The aim is to find the biaxial strain in the (100) plane at which Ga2In4AsP5 (Pm) has a density of 4.688 g/cm³, within 0.009 g/cm³. Each run is a PBE calculation in VASP. The available settings are -2, -1, 0, +1 and +2 %, and no others can be run.

The search starts at -1 %. The result is 4.643 g/cm³.

So far the result is too low. It is known that stretching a crystal usually lowers its density. This points to -2 % as the next setting, which gives 4.693 g/cm³.

That lies within the tolerance around the target of 4.688 g/cm³. The search stops here.

Between the runs, the value would be exactly 4.688 g/cm³ at about -1.90 %, by interpolation.